### Finding the biaxial strain in the (111) plane that gives SiGe3C4 (P-43m) the wanted in-plane stress

I want to find the biaxial strain in the (111) plane at which SiGe3C4 (P-43m) has an in-plane stress of −17.319 GPa, to within 2.000 GPa. The runs use PBEsol in VASP 6.6.1. For reference, the settings that can be run are -3, -1.5, +1.5 and +3 %. Values in between cannot be computed directly.

First run: at −1.5 %, the value is −8.160 GPa.

The value so far is too high. Since more stretching needs more tensile stress, the next run moves to −3 %, which gives −17.340 GPa. With this result inside the tolerance, the search is complete after two runs.